# Finding a target effective electron mass among crystals of space group I-4

My aim was to find a crystal among 15 crystals of space group I-4 with an effective electron mass of 1.01 mₑ, allowing a deviation of 0.08 mₑ. Each candidate was calculated separately with PBEsol in VASP. I started from earlier calculations of the band gap, which I collected for all candidates in this table:

```
candidate   band gap (eV)
NbInS4              0.905
AgSnBO4             0.495
AlGaCu2S4           1.261
Zn4SiSnO8           1.713
BaSrZrTiO6          2.474
CsSb4F13            4.479
ZrSi5N8             3.270
ZnAgPO4             1.501
AgGeBO4             1.564
Zr2HfSnS8           0.849
AgSiBO4             2.435
LiIn2CuTe4          0.644
In2HgSe4            0.510
YScV2O8             2.431
YV2GaO8             1.826
```

For crystals of space group I-4, earlier results suggest that the effective electron mass is mostly larger when the band gap is larger. I used this rule to pick candidates.

The first candidate I calculated was CsSb4F13, and its effective electron mass came out as 1.87 mₑ.

Since the result was above the target, I moved to a smaller band gap and tried ZrSi5N8 (3.270 eV), which gave 1.02 mₑ.

That meets the target of 1.01 mₑ within the tolerance, so this is the crystal I wanted, found after two runs.